**A crystal with a chosen transverse speed of sound among crystals that contain iron**

The task in this entry is to find, among 15 crystals that contain iron, one whose transverse speed of sound is 3.571 km/s within 0.060 km/s. Each candidate is calculated separately with PET-OMat-S in UPET.

I list the candidates with their mean atomic mass, which is known in advance.

```
candidate,structure,mean atomic mass (u)
Fe2SbAsS2,P2_1,62.1
MnFeNi6,P4/mmm,57.9
ScFe2RuO6,R3,35.4
Fe3Co3Ni2,P2/m,57.7
Fe2PdPt5,I4/mmm,149.2
Fe3Au,Cu3Au type,91.1
Sc2Fe3Ru3C2,P-4m2,58.5
Fe5Co2PdPt2,P4/mmm,89.4
Fe2NiCu4Pt,Amm2,77.5
BeFeCo2,P4/mmm,45.7
FeNi2Ir,P-3m1,91.4
Mn6FeCu,Pm-3,56.1
MnFe4Co2Ni3,P4mm,57.2
KHf2FeO6,Pmmm,54.8
Y3Sc3FeP2,Amm2,57.7
```

For crystals that contain iron, earlier results show that a lower transverse speed of sound mostly comes with a higher mean atomic mass. This guides my choice among the candidates.

Beginning with Y3Sc3FeP2, I get 2.744 km/s. To bring the value up I take BeFeCo2, whose mean atomic mass of 45.7 u is lower. It yields 3.599 km/s. With this result the crystal matches the target, and I stop.